Exercise: which of 13 crystals that contain nitrogen has an effective electron mass of 0.672 mₑ, within 0.020 mₑ? The effective electron mass is calculated with r2SCAN in the unnamed code, one candidate at a time. Before these calculations, the crystal structures were relaxed with PBEsol. From earlier calculations, the candidates have the following values of band gap.

| candidate | band gap (eV) |
|---|---|
| Ge2SnN4 (R3m) | 1.392 |
| GeSn5N8 (Pm) | 0.669 |
| Hf2GeN4 (Pm) | 1.728 |
| Si3N4 (P31c) | 5.308 |
| YGa2InN4 (P3m1) | 1.127 |
| ScInN2 (C2/m) | 1.881 |
| ScInN2 (R-3m) | 2.314 |
| YAlGaN3 (P3m1) | 2.167 |
| Sn3N4 (P6_3/m) | 0.523 |
| Sc3GaN4 (C2/m) | 0.970 |
| Si2Ge3SnN8 (Pm) | 2.690 |
| Y2ScInN4 (C2/m) | 1.337 |
| ZrSi2N4 (R3m) | 2.581 |

Use the trend found earlier for crystals that contain nitrogen: a larger band gap mostly means a larger effective electron mass. We start with ScInN2 (C2/m): 0.480 mₑ. Too low, so the next pick has a larger band gap: Si2Ge3SnN8, 2.690 eV, giving 0.314 mₑ. With Si2Ge3SnN8, the result departs from the target despite the rule of thumb. Band gap is therefore not everything, and we proceed. To bring the value up, we choose a larger band gap. Si3N4 has 5.308 eV and gives 0.681 mₑ. This crystal meets the tolerance and ends the search.